Among 15 crystals that contain aluminium, a crystal with a bulk modulus of 122.66 GPa, within 6.00 GPa, was sought by calculating the bulk modulus of one candidate after another with PET-OMat-S in UPET 0.3.1. For each candidate, the volume per atom had already been calculated. These values are as follows.

```
candidate,structure,volume per atom (Å³)
Ti2Al3Co3,P-4m2,13.3
Ti4AlCdC2,P-6m2,14.6
Sc4AlN5,C2/m,11.0
Li2AlPTe,P4/mmm,19.7
AlFePtRh,Pmmm,14.0
LaScAl2N4,R-3m,11.4
Al3Ni4Ge,Im-3m,12.1
MnAl5Co2CuPt,Pm,12.8
AlCoAg2,P3m1,15.4
AlGa4InAs6,Cm,24.7
Al2In5N7,C2,14.3
AlNi6Pt,P4/mmm,11.7
Y2AlGaP4,Cm,25.8
ScAlGaN3,I4mm,10.0
Nb6AlIn,Pm-3,18.3
```

In earlier results for crystals that contain aluminium, the bulk modulus mostly falls as the volume per atom rises, and this relation guided which candidate came next.

Starting with Ti2Al3Co3, the calculation gives a bulk modulus of 143.97 GPa. As the value is above the target, AlCoAg2 is chosen next for its larger volume per atom of 15.4 Å³, and it gives 103.68 GPa. A straight line through the last two results puts the target at a volume per atom of about 14.4 Å³. Of the remaining candidates, Al2In5N7 comes closest with 14.3 Å³, and it gives 136.53 GPa. According to a linear estimate, the target corresponds to a volume per atom of about 14.8 Å³. The candidate closest to this among those left is Ti4AlCdC2 (14.6 Å³), with a result of 123.16 GPa. Ti4AlCdC2 meets the target with 123.16 GPa, after four runs.